**Search over pressure for a chosen lattice parameter a in RbCl (rock salt)**

The aim is to find the pressure at which the lattice parameter a of RbCl (rock salt) reaches 6.29 Å, to within 0.03 Å. The lattice parameter a is calculated with PBE in CP2K. Calculations are available only at the following settings: 0, 1.5, 3, 4.5 and 6 GPa.

Starting at 0 GPa, the result is 6.71 Å.
Because pressure usually shortens the lattice parameters, a value that is too high points the search towards 3 GPa, where the result is 6.39 Å.
On a straight line through the two latest runs, the target falls at about 3.9 GPa. At 4.5 GPa, the nearest setting, the value is 6.29 Å.
This is within the tolerance, and the search ends after three runs.